In this example, the question is which of 15 crystals of space group Cm that contain nitrogen has a density of 3.1 g/cm³, within 0.1 g/cm³. We calculate the density for one candidate at a time, using PET-OMat-S in UPET 0.3.1. The mean atomic mass of each candidate is already known, as listed in the table below.

<table>
<tr><th>candidate</th><th>mean atomic mass (u)</th></tr>
<tr><td>Sc2AlIn2BN6</td><td>36.78</td></tr>
<tr><td>YSc2In3N6</td><td>50.61</td></tr>
<tr><td>Al4Ga4PN7</td><td>32.24</td></tr>
<tr><td>AlGaAsN</td><td>46.41</td></tr>
<tr><td>Al6PN5</td><td>21.91</td></tr>
<tr><td>ScGa2In3N6</td><td>51.08</td></tr>
<tr><td>Al2In4Sb3N3</td><td>76.71</td></tr>
<tr><td>Y3Sc2Ga3N8</td><td>42.37</td></tr>
<tr><td>Ti5NbC3N3</td><td>34.19</td></tr>
<tr><td>Al2In4P3N3</td><td>54.02</td></tr>
<tr><td>Ga2In3N5</td><td>55.39</td></tr>
<tr><td>HfTiW2N4O4</td><td>59.51</td></tr>
<tr><td>AlGaInN3</td><td>42.26</td></tr>
<tr><td>Hf2Nb3CN4</td><td>70.37</td></tr>
<tr><td>AlGa2In3N6</td><td>49.58</td></tr>
</table>

What do earlier results for crystals of space group Cm that contain nitrogen tell us? Mostly, a higher mean atomic mass goes together with a higher density, and we will let this guide the choice.

To start, we calculate HfTiW2N4O4 and obtain 7.3 g/cm³.

That is too high, so next is a crystal with a lower mean atomic mass: Al6PN5, at 21.91 u. It gives 3.0 g/cm³.

That value is close enough to the target of 3.1 g/cm³, and this crystal is the one the search was after. It took two runs.